For AlCo (CsCl type), the maximum zone-centre phonon frequency without LO shift depends on pressure. Which value gives 355.87 cm⁻¹, within 1.00 cm⁻¹? PET-OMAD-S calculations in UPET 0.3.1 decide. For this search, the available settings are 0, 1.5, 3 and 6 GPa. Values in between cannot be calculated.

The search begins at 0 GPa, with a result of 335.52 cm⁻¹. Because the first run sat at the end of the range and came out too low, only one side can be searched. 3 GPa is tried next. It yields 345.73 cm⁻¹.

Next comes a linear estimate. The last two runs point to about 6.0 GPa. At 6 GPa, the closest setting, the result is 355.66 cm⁻¹. That is close enough to 355.87 cm⁻¹. The search stops after three runs.